This search asks which pressure gives Zn3Cd2SeS4 (R3m) a lattice parameter c of 48.2492 Å, within 0.0100 Å. The calculations are done with Stillinger-Weber in LAMMPS. Runs can be done at 0, 0.5, 1 and 1.5 GPa, but not at any setting in between or beyond.

At 0.5 GPa, the first result is 48.4321 Å.

Physics helps here: pressure usually shortens the lattice parameters. As the current value is too high, we move to 1.5 GPa. The result is 48.2484 Å. That is close enough to the target of 48.2492 Å, so the search ends after two runs.